I tried to identify which of 16 point defects in crystals that contain silicon has a maximum gap near the Fermi level matching 3.17 eV within 0.10 eV. For this I ran PBE calculations in VASP, one candidate at a time.

The table below lists the distance to the site's neighbours of each candidate, taken from earlier calculations.

| candidate | crystal structure | defect | mean distance to neighbours (Å) |
|---|---|---|---|
| LiSi2N3 | Cmc2_1 | Sb-doped, cell of 36 atoms | 2.0825 |
| VCoSi | half-Heusler | Ga-doped, cell of 24 atoms | 2.4035 |
| SiGe5N8 | Pm | Sb-doped, cell of 28 atoms | 2.0505 |
| Y2Si2O7 | C2/m | 25% Ga | 1.8408 |
| SiC2N4 | Pn-3m | B-doped, cell of 28 atoms | 1.3094 |
| TiSiO4 | I4_1md | 25% V | 1.9358 |
| Zr2SiSnO8 | I-4m2 | Al-doped, cell of 48 atoms | 1.7651 |
| Si5Ge | P2/m | Al-doped, cell of 24 atoms | 2.4439 |
| HfNiSi | I-4m2 | Ga-doped, −0.75% biaxial strain in the (001) plane, cell of 24 atoms | 2.5451 |
| Si2GeSnO8 | Cmm2 | In-doped, cell of 24 atoms | 2.1121 |
| HfSiC2 | P3m1 | P-doped, cell of 32 atoms | 2.1696 |
| Si | diamond | B-doped, cell of 54 atoms | 2.0973 |
| SiC | R3m | P-doped, −1% biaxial strain in the (111) plane, cell of 32 atoms | 1.8206 |
| SiGe | P3m1 | B-doped, cell of 32 atoms | 2.1475 |
| HfSiO4 | Cmmm | Sc-doped, cell of 24 atoms | 2.0904 |
| Mg2SiGeN4 | Pc | S-doped, cell of 32 atoms | 2.3231 |

Earlier results for point defects in crystals that contain silicon show that those with a larger distance to the site's neighbours mostly have a smaller maximum gap near the Fermi level. I used this to guide my choice. The first candidate I calculated was Sb-doped SiGe5N8, and its maximum gap near the Fermi level came out as 1.54 eV. Since the result was below the target, I moved to a smaller distance to the site's neighbours and tried Al-doped Zr2SiSnO8 (1.7651 Å), which gave 3.24 eV. This crystal is the one I was looking for, so the search ended there.